Target: a density of 5.7 g/cm³, with a tolerance of 0.2 g/cm³, from a pool of 12 crystals that contain zinc. We calculate candidates one by one with PBE+D3(BJ) in VASP. We already have the mean atomic mass of each candidate, shown below.

\begin{tabular}{lr}
\hline
candidate & mean atomic mass (u) \\
\hline
ZnPtSb3 (I4mm) & 125.15 \\
Mg3ZnO4 (P4mm) & 25.29 \\
Zn2GeP2Cl2 (C2) & 48.03 \\
ZnCl2 (Ibam) & 45.43 \\
ZnCuO2 (P3m1) & 40.23 \\
ZnCdTeSe (P3m1) & 96.09 \\
ZrZnI6 (R3) & 114.75 \\
MgZn3O4 (P3m1) & 35.56 \\
MgZnBiSbN4 (I-4m2) & 59.56 \\
ZnSn7O8 (Cm) & 64.02 \\
BaZnF4 (R-3m) & 46.45 \\
ZnSeCl (P2\_1/m) & 59.93 \\
\hline
\end{tabular}

The choice follows a trend seen for crystals that contain zinc. Earlier results show that a higher mean atomic mass mostly comes with a higher density.

The first calculation, for ZnCl2, gives a density of 2.9 g/cm³.

Too low, which points to a higher mean atomic mass. ZnCdTeSe, at 96.09 u, gives 5.6 g/cm³.

This is the crystal we were after, found after two runs.